**Screening crystals of three elements for a target transverse speed of sound**

We go through 10 crystals of three elements one at a time, computing the transverse speed of sound with PET-OMAD-S in UPET, until one lands within 0.1 km/s of 3.2 km/s.

Earlier calculations supply the mean nearest-neighbour distance of the candidates. They appear in the following table.

| candidate | mean nearest-neighbour distance (Å) |
|---|---|
| Zr2TaB6 (R-3m) | 2.024 |
| ZrTaGe2 (R-3m) | 2.628 |
| RbLiS (P4/nmm) | 2.777 |
| SrCaF4 (P4/mmm) | 2.396 |
| W4Si7Ge (Imm2) | 2.589 |
| Hg5SeS4 (I-4m2) | 2.556 |
| B4Sb3As (P-43m) | 2.169 |
| ScWO4 (Cmmm) | 1.971 |
| Al6CuRu5 (Cmmm) | 2.545 |
| Si5Ge6Pb (Pmm2) | 2.421 |

Within crystals of three elements, earlier results show that a larger mean nearest-neighbour distance mostly means a lower transverse speed of sound. The search relies on this rule for these crystals only.

Starting candidate ScWO4. Result: 3.7 km/s.

Since the value is too high, we try B4Sb3As, which has a larger mean nearest-neighbour distance (2.169 Å). Result: 3.5 km/s.

We fit a straight line to the last two results and find a mean nearest-neighbour distance of about 2.466 Å. Among the rest, Si5Ge6Pb (2.421 Å) is nearest. It gives 2.8 km/s.

Below target, so a smaller mean nearest-neighbour distance is next: SrCaF4 (2.396 Å) gives 3.2 km/s.

That settles it. This crystal is the one sought, found after four runs.